A series of PBE calculations in VASP was undertaken to establish the pressure at which the volume per atom of SrYGaO4 (I4mm) lies within 0.060 Å³ of 12.948 Å³. Only the settings 0, 4, 8, 12 and 16 GPa are open to calculation in the present work.

The initial run was made at 4 GPa and produced 12.562 Å³. It is established that pressure lowers the volume per atom. Given that the value so far is too low, the next setting to examine is 0 GPa, and its result is 12.908 Å³. The tolerance is met, and the search is accordingly closed.